### A screen of tin vacancies in crystals that contain carbon by defect formation energy

The question here is which of 8 tin vacancies in crystals that contain carbon reaches a defect formation energy of 4.22 eV, within 0.20 eV. Candidates are calculated one after the other with PET-OMAD-S, using UPET. Earlier calculations give the outward shift of the neighbours for every candidate, as shown in the following table.

```json
[
  {"candidate": "Si5Sn2C", "crystal structure": "Cmm2", "defect": "Sn vacancy, cell of 31 atoms", "mean outward shift of neighbours (Å)": -0.28},
  {"candidate": "Ge2Sn3C", "crystal structure": "P3m1", "defect": "Sn vacancy (next to 1 C), cell of 23 atoms", "mean outward shift of neighbours (Å)": 0.03},
  {"candidate": "TaSi3SnC3", "crystal structure": "Pmm2", "defect": "Sn vacancy, cell of 31 atoms", "mean outward shift of neighbours (Å)": -0.01},
  {"candidate": "TaSiSnC", "crystal structure": "Pmm2", "defect": "Sn vacancy, cell of 31 atoms", "mean outward shift of neighbours (Å)": -0.51},
  {"candidate": "Ti2SnC", "crystal structure": "P6_3/mmc", "defect": "Sn vacancy, +1.6% biaxial strain in the (0001) plane, cell of 31 atoms", "mean outward shift of neighbours (Å)": 0.01},
  {"candidate": "SnGeSiC", "crystal structure": "P3m1", "defect": "Sn vacancy, cell of 35 atoms", "mean outward shift of neighbours (Å)": 0.33},
  {"candidate": "Si3Ge3Sn2C2", "crystal structure": "R3m", "defect": "Sn vacancy (4-fold site), cell of 29 atoms", "mean outward shift of neighbours (Å)": 0.07},
  {"candidate": "Si2GeSnC2", "crystal structure": "P3m1", "defect": "Sn vacancy, cell of 23 atoms", "mean outward shift of neighbours (Å)": 0.11}
]
```

Among tin vacancies in crystals that contain carbon, earlier results suggest that a larger outward shift of the neighbours mostly goes with a higher defect formation energy. The search uses this to choose the next candidate.

The search starts with the Sn vacancy in Si5Sn2C, whose defect formation energy turns out to be 1.63 eV. That is below the target. The next candidate therefore has a larger outward shift of the neighbours: the Sn vacancy in Si2GeSnC2, at 0.11 Å, which gives 4.28 eV. With this result the search is complete. It took two runs in total.